Among 12 films with (11-20) faces that contain chlorine, we want one whose surface energy comes to -0.63 J/m², within 0.04 J/m². The calculations use PBEsol in VASP, one candidate at a time.

Here is the mean nearest-neighbour distance for each candidate, as found in earlier calculations:

```
candidate	crystal structure	film	mean nearest-neighbour distance (Å)
Mg2AsCl(11-20)	R3m	4.4 Å	2.4593
LuScPCl(11-20)	R3m	5.7 Å	2.5832
La2CCl(11-20)	R-3m	5.7 Å	2.5746
Ba2PCl(11-20)	R-3m	4.6 Å	2.9458
CsClO3(11-20)	R3m	9.5 Å	1.8267
Na4TlBrCl4(11-20)	R-3m	8.1 Å	2.7533
Mg2PCl(11-20)	P-6m2	9.0 Å	2.5685
Cd2AsCl(11-20)	P3m1	6.6 Å	2.5516
LiAg2BrCl2(11-20)	P3m1	5.8 Å	2.4573
Cd2PCl(11-20)	P3m1	6.4 Å	2.4815
Li3AgPCl(11-20)	R3m	14.2 Å	2.3966
RbBa2PCl2(11-20)	P-6m2	8.9 Å	3.0642
```

Earlier results tell us something useful about films with (11-20) faces that contain chlorine: when the mean nearest-neighbour distance is larger, the surface energy is mostly higher as well. This guides which candidate we pick.

Our first candidate, LuScPCl(11-20), gives 1.14 J/m². Since the result is too high, the next candidate should have a smaller mean nearest-neighbour distance. We take Li3AgPCl(11-20) (2.3966 Å) and get -0.63 J/m². That is the crystal we wanted. The search ends here.